Calculations with LAK, performed in VASP, are used to find the biaxial strain in the (001) plane at which ZrO2 (P4_2/nmc) has a minimum direct gap of 4.88 eV, allowing a deviation of 0.01 eV. Calculations are available only at the settings -2.4, -1.6, -0.8 and 0 %.

At 0 %, the first calculation yields 4.76 eV.

The result of the first run, made at an end of the range, is too low. Only settings on one side are left, and −1.6 % comes next, giving 4.89 eV.

That result is within the tolerance, and the search is complete after two runs.